The target is a volume per atom of 11.688 Å³ for ZrMoN2 (P-3m1), with a tolerance of 0.010 Å³. The setting varied is biaxial strain in the (11-20) plane. Each run is a SevenNet-l3i5 calculation in SevenNet. The choice of setting is limited to 0, +1, +2 and +3 %.

Starting at +2 % gives a value of 11.574 Å³.

The value so far is too low. It is known that stretching a crystal usually gives it more volume. The next setting is therefore +3 %. It gives 11.683 Å³. This lies close enough to the target of 11.688 Å³. The search stops after two runs.